The task was to identify which of 13 crystals of space group P-6m2 has an elastic constant C33 of 89.57 GPa within 10.00 GPa. The elastic constant C33 was computed successively for individual candidates with MACE-MPA-0 in MACE 0.3.16. Values of the volume per atom from earlier calculations are collected for all candidates in the following table.

| candidate | volume per atom (Å³) |
|---|---|
| HfTa8AlC6 | 13.1 |
| Cu6PtRh | 12.8 |
| NdGaGe | 22.2 |
| TiNbCo6 | 12.1 |
| Cd2AsI | 28.5 |
| TiTa8AlC6 | 12.9 |
| Ti12TlSnPb2 | 18.4 |
| Au2SnBi | 25.2 |
| Hf4AlCdC2 | 17.1 |
| AgAu2Sn | 22.7 |
| AlGaIn2S6 | 21.2 |
| TiNb3C2N2 | 10.8 |
| Ta2P3 | 16.5 |

Earlier results establish a tendency within crystals of space group P-6m2: those with a larger volume per atom mostly have a lower elastic constant C33. The candidates were chosen with this in mind.

The search started with Ta2P3, whose elastic constant C33 comes out as 363.47 GPa.

Since the result is too high, Cd2AsI, whose volume per atom is larger at 28.5 Å³, was calculated next, giving 70.29 GPa.

With the value below the target, the search moved to Au2SnBi, a crystal with a smaller volume per atom (25.2 Å³), which gives 88.81 GPa.

The result lies within the tolerance, and this crystal is therefore the one sought.